# Setting the volume per atom of Fe2Se3O9 (P6_3/m) through the strain along [0001] under uniaxial stress

For Fe2Se3O9 (P6_3/m), the strain along [0001] under uniaxial stress is sought at which the volume per atom comes to 14.25 Å³ within 0.02 Å³. The runs use PBEsol in GPAW 26.7.0. Calculations are available only at the following settings: -1.5, 0, +1.5 and +3 %.

A first run is made at 0 %. It gives 14.12 Å³. It is known that stretching a crystal usually gives it more volume. As the value is too low, the search moves to +1.5 % and obtains 14.24 Å³. The result meets the target of 14.25 Å³ within the tolerance, so no further run is needed. The search took two runs.